A target formation energy: choosing among crystals of four elements

We look for a formation energy of −2.65 eV/atom, within 0.10 eV/atom, among 12 crystals of four elements, calculating one candidate at a time with MACE-MPA-0 in MACE. Earlier calculations give the mean nearest-neighbour distance of each candidate:

\begin{tabular}{lr}
\hline
candidate & mean nearest-neighbour distance (Å) \\
\hline
BaNbNO2 (P4mm) & 2.1459 \\
AlGa2BSb4 (Pm) & 2.4963 \\
TaNbAl2O8 (Immm) & 1.9587 \\
AlAgPt2W12 (P2/m) & 2.5566 \\
Hg2GePbO6 (R32) & 2.0725 \\
HfSi2PbO8 (I-4m2) & 1.7420 \\
CuBiSeO (P4/nmm) & 2.4379 \\
Mg4Te2SeS (P3m1) & 2.6345 \\
YSc2TiO6 (P4/mmm) & 2.1625 \\
Ba2SrPb3O9 (Pm) & 2.2991 \\
Pt5RuSiGe2 (Pm) & 2.4567 \\
MgAg2SiS4 (I-4) & 2.2982 \\
\hline
\end{tabular}

Earlier results show a rule for crystals of four elements: if the mean nearest-neighbour distance is larger, the formation energy is mostly higher too. The choice follows this rule.

Candidate one is MgAg2SiS4, and its formation energy is −0.66 eV/atom.

Too high. We pick a crystal with a smaller mean nearest-neighbour distance, HfSi2PbO8 (1.7420 Å), and get −2.60 eV/atom.

That matches −2.65 eV/atom closely enough, and we have found our crystal.